Locating a prescribed mean nearest-neighbour distance among crystals of the NiAs type

A search was undertaken among 12 crystals of the NiAs type for a mean nearest-neighbour distance of 2.594 Å, within 0.040 Å. Candidates are treated individually, with PET-OMAD-S in UPET.

Each candidate's mean atomic mass, known beforehand, is given in the following table.

```
candidate  mean atomic mass (u)
BaO                          77
BaS                          85
SbTe                        125
ZrC                          52
BP                           21
NiBi                        134
MgO                          20
LiAu                        102
CdTe                        120
RuSi                         65
TaN                          97
MgSe                         52
```

Earlier results for crystals of the NiAs type show that those with a higher mean atomic mass mostly have a larger mean nearest-neighbour distance, and this guides the choice of candidates.

1. The first candidate is ZrC, whose mean nearest-neighbour distance comes out as 2.333 Å.
2. The result lies below the target. Accordingly, BaS was selected, whose mean atomic mass of 85 u is higher. Its calculation yielded 3.179 Å.
3. Joining the last two results by a straight line gives a mean atomic mass of about 62 u for the target. Among those left, RuSi (65 u) is nearest, and its result was 2.409 Å.
4. From a linear estimate through the last two points, a mean atomic mass of about 70 u is expected to meet the target. BaO, with 77 u, lies closest, and it gave 2.724 Å.

After four runs, the search is closed without a suitable crystal. The results obtained, read together with the guiding rule, place the required mean atomic mass between 65 u and 77 u. No untried candidate lies within these bounds. The nearest value recorded was 2.724 Å, for BaO.